**Finding the biaxial strain in the (0001) plane that gives Bi2Te3 (R-3m) the volume per atom I want**

Which biaxial strain in the (0001) plane brings the volume per atom of Bi2Te3 (R-3m) to 34.75 Å³, within 0.05 Å³, can be answered with r2SCAN+D3(BJ)-ATM+SOC calculations in the unnamed code, and that is what was done here. Runs are only possible at -1.6, -0.8, 0, +0.8 and +1.6 %, so the answer has to come from one of those settings.

Starting at 0 %, the calculation yields 34.97 Å³. Because stretching a crystal usually gives it more volume, a result that is too high points toward −1.6 %. Running that setting gives 34.50 Å³. Following a linear estimate based on the last two runs, the target lies near −0.75 %. The nearest available choice, −0.8 %, gives 34.74 Å³. This is close enough to the target of 34.75 Å³, and the search ends after three runs.